Calculations with PBEsol in GPAW are used to find the thickness of a film with (110) faces at which the band gap of CsBr (CsCl type) comes to 3.99 eV, within 0.01 eV. The available runs cover 9, 12, 15 and 18 Å and nothing in between.

The search opens at 15 Å, where the result is 3.97 eV.

That is too low, and a single run does not show which way to go, so a second run follows at 18 Å. It gives 3.99 eV.

The value meets the target of 3.99 eV within the tolerance. The search is complete after two runs.